Target: a band gap of 0.364 eV, within 0.040 eV. Candidates: 12 crystals that contain selenium. Method: HSEsol in VASP, one candidate per run. All calculations use structures previously relaxed with PBE+D3(BJ). The table lists the known mean atomic mass of each candidate.

```
candidate      structure  mean atomic mass (u)
Ge2SnSe3S3          P31m                    66
W2Mo2SeS7             Cm                    72
Sn2SeS3             P2/m                    69
Bi2SbAsTe3Se3         Pm                   123
Hf2SeS3             P3m1                    89
WSeS               P-3m1                    98
ZrSe2          CdI2 type                    83
SnSeS             P2_1/m                    77
GaIn3Se3S             Cm                    85
TiW2MoTe3Se4S         Pm                   104
Sb2TeSe2            R-3m                   106
MoTeSe               R3m                   101
```

Among crystals that contain selenium, earlier results link a higher mean atomic mass to a smaller band gap in most cases. The search uses this.

For MoTeSe, the first candidate, the band gap comes out as 0.968 eV.

The value exceeds the target, which points to a higher mean atomic mass. Bi2SbAsTe3Se3, with 123 u, gives 0.273 eV.

The value falls short of the target, which points to a lower mean atomic mass. Sb2TeSe2, with 106 u, gives 0.351 eV.

This crystal fits the target, and no further candidates are needed.